Selecting from crystals of space group C2/m by minimum direct gap

Calculations with r2SCAN in the unnamed code, one candidate at a time, are to find which of 11 crystals of space group C2/m has a minimum direct gap of 2.00 eV within 0.10 eV. For each candidate the mean nearest-neighbour distance is known from earlier calculations and appears in the following table.

| candidate | mean nearest-neighbour distance (Å) |
|---|---|
| ScInN2 | 2.26 |
| SrCa4O5 | 2.38 |
| Mg3Zn2O5 | 2.10 |
| MgP2O6 | 1.58 |
| Y3Sc2AlN6 | 2.23 |
| ZrSiGe2O8 | 1.84 |
| Y3Sc4N7 | 2.27 |
| Y2Sc3InN6 | 2.27 |
| Ba2LaNbO6 | 2.18 |
| Tl2BiSbTe4 | 3.19 |
| Pb7Se2S5 | 3.00 |

Since earlier results for crystals of space group C2/m mostly pair a larger mean nearest-neighbour distance with a smaller minimum direct gap, the search is steered accordingly.

The calculation for MgP2O6, taken first, yields 6.13 eV. Since the result is too high, Pb7Se2S5 is taken next, with its larger mean nearest-neighbour distance of 3.00 Å. It gives 0.68 eV. Since the result is too low, SrCa4O5 is taken next, with its smaller mean nearest-neighbour distance of 2.38 Å. It gives 4.36 eV. The search ends here. Its guiding rule and the values found so far require a mean nearest-neighbour distance between 2.38 Å and 3.00 Å, a range that none of the untried candidates occupies. The closest value, 0.68 eV, was found for Pb7Se2S5.